The aim was to identify, among 12 crystals that contain zirconium, a crystal whose volume per atom equals 17.9 Å³ to within 0.3 Å³. Calculations at the HISS+SOC level were run with the unnamed code for one candidate at a time.

The mean atomic mass was available for every candidate in advance and is tabulated below.

| candidate | structure | mean atomic mass (u) |
|---|---|---|
| ZrSi2 | Cmcm | 49.13 |
| Zr3Te2Se | Cmcm | 101.31 |
| ZrNiSi2 | Pmn2_1 | 51.52 |
| ZrHfTi2Si4 | Pm | 59.72 |
| Zr6TeSe5 | P-62m | 89.15 |
| ZrV2C | Cmcm | 51.28 |
| Zr4Si3Ge5 | Cm | 67.69 |
| ZrTe | NiAs type | 109.41 |
| ZrSe | NiAs type | 85.10 |
| ZrS2 | Pca2_1 | 51.78 |
| ZrTaAlC | P6_3mc | 77.79 |
| Zr2TeSe | Amm2 | 97.25 |

Since, for crystals that contain zirconium, a higher mean atomic mass has mostly been accompanied by a larger volume per atom in earlier results, candidates are chosen with this in view. ZrV2C was calculated first, yielding a volume per atom of 12.6 Å³. The value falls short of the target. Accordingly, ZrSe, whose mean atomic mass is higher at 85.10 u, was calculated next and yielded 19.5 Å³. Drawing a straight line through the previous two results pointed to a mean atomic mass of about 77.26 u. Among those left, ZrTaAlC (77.79 u) was closest. Its result was 15.4 Å³. The search was ended without a match. From the results obtained so far and the rule by which the search was guided, the mean atomic mass of the wanted crystal is expected to lie between 77.79 u and 85.10 u, but none of the untried candidates falls in that interval. The closest result was obtained for ZrSe, with 19.5 Å³.